For YCu (CsCl type), the lattice parameter a depends on the share of Y replaced by La. Runs with SevenNet-l3i5 in SevenNet find the share of Y replaced by La that gives 3.490 Å, within 0.001 Å. Calculations can be done at 0, 3.7, 6.25 and 12.5 % and at no other setting.

The first run, at 12.5 %, gives 3.501 Å. Run 1 was at an end of the available range. The value was too high. The search continues on the one remaining side. Setting 3.7 % gives 3.485 Å. From the last two runs, a straight line puts the target at about 6.5 %. At 6.25 %, the closest setting, the run gives 3.490 Å. The result is close enough to the target. No further run is needed.